## Matching the minimum direct gap of HfSiC2 (R3m) to a target value through the biaxial strain in the (0001) plane

The biaxial strain in the (0001) plane at which the minimum direct gap of HfSiC2 (R3m) reaches 1.363 eV, within 0.005 eV, is sought by calculations with PBE in VASP. Calculations are available for 0, +0.75, +1.5 and +2.25 % only.

A first run at +0.75 % gives 1.297 eV. The value falls short of the target, but the direction of change cannot be told from a single run. A further run at +1.5 % gives 1.329 eV. Linear estimation from the last two results gives about +2.30 %. At +2.25 %, the nearest setting available, 1.361 eV is obtained. With this, the tolerance is satisfied. In total, three runs were made.